A search over the biaxial strain in the (001) plane for the density of CoNiIr2Si4 (Pm)

At which biaxial strain in the (001) plane does the density of CoNiIr2Si4 (Pm) come to 9.562 g/cm³, within 0.008 g/cm³? This is determined here with PBE calculations carried out in VASP. The calculations are possible at the settings -1.5, -1, -0.5 and 0 % and at no others.

The initial run is made at 0 % and gives 9.506 g/cm³. Stretching a crystal usually lowers its density, as is known from physics. With the current value too low, this fixes the side on which the next setting lies, and -0.5 % was therefore run. Its result was 9.559 g/cm³. This result lies close enough to the target, so no further runs are needed.